To determine which of 15 films that contain zinc has a band gap of 1.72 eV (tolerance 0.10 eV), successive PBE calculations were performed in VASP 6.6.1, one candidate at a time. For reference, the previously calculated mean nearest-neighbour distance of each candidate is given in the table.

```
candidate         crystal structure                     film  mean nearest-neighbour distance (Å)
LiZnSb(10-10)                P6_3mc                    7.7 Å                                2.609
MgZn4SeS4(11-20)                R3m                    5.9 Å                                2.326
ZnTe(110)               zinc blende                    4.4 Å                                2.595
ZnBeSe2(110)                  I-42d                    5.8 Å                                2.245
Mg4ZnS5(100)                   C2/m                   15.9 Å                                2.460
Mg2ZnO3(010)                   Immm                    4.3 Å                                2.122
Zn3SeS2(10-10)                    –  10 Å, Se at the surface                                2.345
ZnCdHgTe3(010)                 Imm2                    9.2 Å                                2.734
SrZn2As2(11-20)               P-3m1                    6.4 Å                                2.622
ZnCd2SeS2(010)                 Imm2                    4.1 Å                                2.410
ZnP2O6(001)                    C2/c                    4.7 Å                                1.567
Li2ZnPd4Sn(110)                   –   9 Å, Zn at the surface                                2.624
MgZnCdTe3(11-20)               P3m1                    9.1 Å                                2.719
Li3ZnAg2(001)                     –   9 Å, Zn at the surface                                2.695
Mg2ZnCdO4(110)                 P4mm                    6.6 Å                                2.101
```

In previous work on films that contain zinc, crystals with a larger mean nearest-neighbour distance were found for the most part to have a smaller band gap. This observation informed the order in which candidates were examined.

1. The first candidate, Mg4ZnS5(100), gave a band gap of 1.29 eV.
2. Since the value was too low, Zn3SeS2(10-10) was calculated next, its mean nearest-neighbour distance of 2.345 Å being smaller. The result was 1.77 eV.

As the value lies within the tolerance, this is the crystal sought, found after two runs.